### Finding the pressure at which H7C11N (P2_1/c) reaches a target lattice parameter c

Target: a lattice parameter c of 15.235 Å ± 0.030 Å for H7C11N (P2_1/c). Runs with rVV10 in the unnamed code vary the pressure until the target is met. Runs are possible only at 0, 1, 2 and 4 GPa.

A run at 2 GPa opens the search with 14.850 Å.

Because pressure usually shortens the lattice parameters, a value that is too low calls for a step toward 0 GPa. That run yields 15.254 Å. The value falls within the tolerance. No further run is needed.